At which strain along [11-20] under uniaxial stress does the volume per atom of Si3N4 (P6_3/m) reach 10.477 Å³, within 0.008 Å³? This is answered with PBEsol calculations in Quantum ESPRESSO 7.5. Calculations can be carried out only at the following settings: 0, +1.2, +2.4 and +3.6 %.

The first run, at +1.2 %, gives 10.535 Å³. It is known that stretching a crystal usually gives it more volume. With the current value too high, the search moves to 0 %, and the run returns 10.479 Å³. This meets the target of 10.477 Å³ within the tolerance, and no further runs are needed after two runs.